Finding the biaxial strain in the (10-10) plane that gives AlInCu2O4 (P-3m1) a chosen volume per atom

At which biaxial strain in the (10-10) plane does AlInCu2O4 (P-3m1) have a volume per atom of 11.701 Å³, within 0.020 Å³? Calculations with PBEsol in SIESTA 5.4.2 provide the answer. Runs exist for -2, -1, 0, +1 and +2 % and for no other settings, so the question has to be answered on this grid.

We start at 0 % and obtain 11.921 Å³. Our current result is too high. We know from physics that stretching a crystal usually gives it more volume. This points to −1 % as the next setting, and the calculation gives 11.797 Å³. A straight line through the last two runs reaches the target at about −1.8 %. The nearest setting available is −2 %, which gives 11.688 Å³. This is within the tolerance of the target, so the search ends here.